I looked for the biaxial strain in the (001) plane at which CdHgSeS (Ima2) has a minimum direct gap of 1.117 eV, within 0.006 eV. The runs used B3LYP in VASP 6.6.1. Before these runs, the structures were relaxed with a different method, r2SCAN. The calculations can only be done at 0, +1, +2 and +3 %, so those are the values to pick from.

The starting point was 0 %, which gave 1.131 eV. The first run used a setting at one end of the range, and its value was too high. So only settings on one side are left. Next I tried +2 %. It gives 1.059 eV. The target lies between the results at 0 % and +2 %. So I tried +1 %, which lies between them. It gave 1.115 eV. This lies within the tolerance of the target. The search took three runs. Between the runs, an interpolation puts exactly 1.117 eV near +0.88 %.